### Selection of crystals of three elements by band gap

The question was which of 12 crystals of three elements had a band gap of 4.36 eV, within 0.20 eV. The band gap was calculated for one candidate at a time with HSE06 in VASP. The geometries used here came from an earlier relaxation with r2SCAN+rVV10. Each candidate's mean atomic mass had been known before the search and is given here.

| candidate | structure | mean atomic mass (u) |
|---|---|---|
| Sc2Ge2Te5 | P-3m1 | 97.0 |
| Pb2TeSe | P2_1/m | 155.2 |
| TiPt2S6 | P-31m | 70.0 |
| HfSnO3 | R-3 | 69.0 |
| ScFeO3 | P4mm | 29.8 |
| Ga4GeTe7 | P-3m1 | 103.7 |
| Sc2TeSe2 | R3m | 75.1 |
| GaGeTe3 | P-31m | 105.0 |
| NiH2O2 | P3m1 | 18.5 |
| Cd2TeSe | P4/nmm | 107.8 |
| SnPbF4 | P4/nmm | 67.0 |
| ZnPbO2 | P4mm | 76.1 |

The search was guided by a trend seen earlier for crystals of three elements: where the mean atomic mass was higher, the band gap was mostly smaller.

For the first candidate, Ga4GeTe7, the result was 0.00 eV. To raise the value, NiH2O2 was calculated next, its mean atomic mass being 18.5 u and thus lower. The result was 4.50 eV. This was the crystal sought, and the search ended after two runs.